Search over pressure for a chosen effective hole mass of In2Se3 (P6_1)

For In2Se3 (P6_1), the pressure giving an effective hole mass of 0.408 mₑ, to within 0.005 mₑ, was sought through a series of calculations with LDA in VASP. The runs were restricted to the following settings: 0, 0.5, 1, 1.5 and 2 GPa.

The search began at 0 GPa, where the calculation gave 0.529 mₑ.

At the outermost setting, the first run had returned a value above the target. The search continued on the one remaining side with 1 GPa, which gave 0.450 mₑ.

A linear estimate from the last two runs gave about 1.53 GPa, and the calculation was therefore made at 1.5 GPa, the nearest setting, yielding 0.418 mₑ.

The last step had gone the right way but not far enough, so the next run was made further on, at 2 GPa. It gave 0.391 mₑ.

The search ended without a matching setting. Between 1.5 GPa and 2 GPa, which were adjacent, the results bracketed 0.408 mₑ without either lying within the tolerance. The nearest value, 0.418 mₑ, belonged to 1.5 GPa. A straight line through both results crossed 0.408 mₑ near 1.69 GPa.